### Finding the share of P replaced by Sb that gives InP (zinc blende) a wanted entropy at 298 K

Using PET-OMAD-S in UPET 0.3.1, we look for the share of P replaced by Sb at which the entropy at 298 K of InP (zinc blende) comes to 33.6 J/(K·mol of atoms), with a tolerance of 0.6 J/(K·mol of atoms). Only the settings 0, 25, 50, 75 and 100 % are open to us for calculations.

We begin with a run at 0 %, which gives 32.1 J/(K·mol of atoms). I start at one end of the range, and the result falls short. This leaves settings on one side only. With 50 %, the value becomes 38.7 J/(K·mol of atoms). With the target enclosed by the runs at 0 % and 50 %, we move to 25 % between them and find 35.3 J/(K·mol of atoms). The target of 33.6 J/(K·mol of atoms) lies between the results for 0 % and 25 %, two neighbouring settings, but neither result falls within the tolerance. The closest is 0 %, with 32.1 J/(K·mol of atoms). A straight line between the two results reaches the target at about 12 %.